Which of 9 crystals of space group P3m1 that contain sulfur reaches a bulk modulus of 54.02 GPa, within 0.60 GPa? To answer this, the bulk modulus is calculated with PBE in the unnamed code, one candidate after another. Earlier calculations have already provided the volume per atom for every candidate, and these values are collected below.

| candidate | volume per atom (Å³) |
|---|---|
| CdHgTeS | 31.256 |
| Hg6TeSe4S | 31.038 |
| Cd4Hg2TeS5 | 27.814 |
| Zn6TeSe4S | 23.950 |
| Cd6TeSe4S | 30.138 |
| CdHgS2 | 26.463 |
| Zn3HgSe2S2 | 23.396 |
| MgCdS2 | 24.555 |
| Zn3HgSeS3 | 22.574 |

The choice of candidates is guided by earlier results for crystals of space group P3m1 that contain sulfur, in which the bulk modulus is mostly lower where the volume per atom is larger.

Starting with Hg6TeSe4S, the calculation gives a bulk modulus of 41.22 GPa.

The result lies below the target, so the next candidate should have a smaller volume per atom. This is MgCdS2, whose volume per atom is 24.555 Å³, and it yields 54.07 GPa.

The search therefore ends with this crystal, which matches the target of 54.02 GPa after two runs.